**Target shear modulus among crystals that contain gallium**

A crystal with a shear modulus of 27.6 GPa, within 0.3 GPa, is sought among 11 crystals that contain gallium. One candidate at a time is calculated with GFN1-xTB in tblite. Earlier calculations provide the mean nearest-neighbour distance for every candidate. The following table collects these values.

```
candidate,structure,mean nearest-neighbour distance (Å)
Ga3As2P,I-4m2,2.471
Ga5As4P,I-4,2.472
Al2Ga2SbP3,Amm2,2.420
AlGa7SbAs5P2,Pm,2.464
Ga2InP3,Imm2,2.439
Ga3InAs4,P-4m2,2.490
Al3GaInP5,Imm2,2.426
GaInAsP,Pmn2_1,2.462
Ga5InAs3P3,Pm,2.444
Al3Ga5As4P4,Cm,2.417
AlGa5As6,P3m1,2.477
```

Earlier results for crystals that contain gallium show that those with a larger mean nearest-neighbour distance mostly have a lower shear modulus. This guides the choice among the candidates.

The search starts with Ga3InAs4, which gives 23.4 GPa. The value lies below the target. The next choice is GaInAsP, with a smaller mean nearest-neighbour distance of 2.462 Å. It gives 27.7 GPa. The result agrees with the target of 27.6 GPa within the tolerance. This crystal is the one looked for.